### The shear strain between [001] and [100] required for a chosen minimum direct gap in GaAuGeSe4 (I-4)

We wish to determine the shear strain between [001] and [100] for which GaAuGeSe4 (I-4) has a minimum direct gap of 0.403 eV, allowing a tolerance of 0.005 eV. Each trial is a calculation with LDA, carried out in GPAW. The structures on which these results rest had been relaxed with PBE beforehand. Runs may be carried out at 0, +2.25, +4.5 and +6.75 %, and at no other settings.

At 0 %, the initial run gives 0.416 eV.
The first run was made at the extreme setting, and the value obtained is too high. Only settings on one side remain, so +4.5 % is taken next. It gives 0.366 eV.
Since the target is bracketed by the runs at 0 % and +4.5 %, the next run is at +2.25 %, between the two. It gives 0.402 eV.
The result therefore meets the target within the tolerance. In total, three runs were needed.